# Which of the crystals that contain tungsten reaches a chosen maximum zone-centre phonon frequency without LO shift

Among 15 crystals that contain tungsten, we seek a maximum zone-centre phonon frequency without LO shift of 601.4 cm⁻¹, allowing a deviation of 20.0 cm⁻¹. Calculations with PET-OMat-S in UPET proceed one candidate at a time.

Previous calculations provide the volume per atom of all candidates, and the following table summarizes them.

<table>
<tr><th>candidate</th><th>structure</th><th>volume per atom (Å³)</th></tr>
<tr><td>TiWSi4</td><td>F222</td><td>13.87</td></tr>
<tr><td>TaCoW</td><td>P3m1</td><td>15.20</td></tr>
<tr><td>Nb3Co6CuW3</td><td>Cm</td><td>13.38</td></tr>
<tr><td>Zr2WSiO8</td><td>R3m</td><td>26.90</td></tr>
<tr><td>Ta2W2Mo</td><td>Cm</td><td>16.80</td></tr>
<tr><td>NbW5</td><td>Cmmm</td><td>16.47</td></tr>
<tr><td>VW2N3</td><td>Amm2</td><td>9.83</td></tr>
<tr><td>Nb4W3</td><td>R-3m</td><td>17.85</td></tr>
<tr><td>AlGaW6</td><td>Pm-3</td><td>15.66</td></tr>
<tr><td>Pt2WMo</td><td>P4/mmm</td><td>15.48</td></tr>
<tr><td>Ta5W3</td><td>Im-3m</td><td>17.35</td></tr>
<tr><td>Rb2WI6</td><td>Fm-3m</td><td>43.74</td></tr>
<tr><td>Ti2NiW</td><td>P4/mmm</td><td>14.87</td></tr>
<tr><td>PtWMo2</td><td>P4/mmm</td><td>15.68</td></tr>
<tr><td>VWSi4</td><td>Cmmm</td><td>13.34</td></tr>
</table>

The choice of the next candidate follows a trend seen in earlier results for crystals that contain tungsten: a larger volume per atom mostly comes with a lower maximum zone-centre phonon frequency without LO shift. For AlGaW6, our first candidate, the calculation yields 339.6 cm⁻¹. This result is too low, so we turn to a crystal with a smaller volume per atom: VW2N3, whose volume per atom is 9.83 Å³. It gives 610.2 cm⁻¹. This crystal matches the target 601.4 cm⁻¹ and ends the search after two runs.